The band gap of Li4HN (I4_1/a) depends on the thickness of a film with (110) faces. We look for the thickness of a film with (110) faces that gives 1.81 eV, within 0.03 eV. For this we run PBE+D2 calculations in Quantum ESPRESSO. The crystal structures were relaxed beforehand with r2SCAN. The runs are limited to 3.4, 5.1, 6.8 and 8.5 Å.

A first run at 3.4 Å gives 1.24 eV. The first run used the setting at one end of the range, and its result was too low. Only settings on one side of it are left. The next run uses 5.1 Å. It gives 1.64 eV. The direction was right, but the step was too small. The next run is at 6.8 Å. The result is 1.81 eV. The tolerance is met. The search took three runs in total.